We search 9 crystals that contain molybdenum for an elastic constant C33 of 406.8 GPa, allowing 20.0 GPa. The candidates are calculated one after another with PBEsol, using the unnamed code.

We begin from earlier calculations, which give the following formation energy for the candidates.

```
candidate	structure	formation energy (eV/atom)
Ta2MoN3	P-62m	-1.060
AlMo3	P4/mmm	0.021
Pt4Mo	I4/m	-0.288
TaMo2N3	R32	-0.783
NbRuMoC	P-6m2	-0.197
WMoC	I4_1md	-0.097
TiMo3N4	P-6m2	-0.882
TiCo3Rh3Mo	P4mm	-0.325
TaNbMo	P3m1	-0.085
```

Earlier results for crystals that contain molybdenum show that those with a higher formation energy mostly have a lower elastic constant C33. This guides the choice.

1. We begin with TaNbMo. Its elastic constant C33 comes out as 259.4 GPa.
2. This is too low, so the next candidate should have a lower formation energy: TiCo3Rh3Mo, with -0.325 eV/atom. It gives 412.5 GPa.

No further crystals need to be checked, since this one is within the tolerance of the target.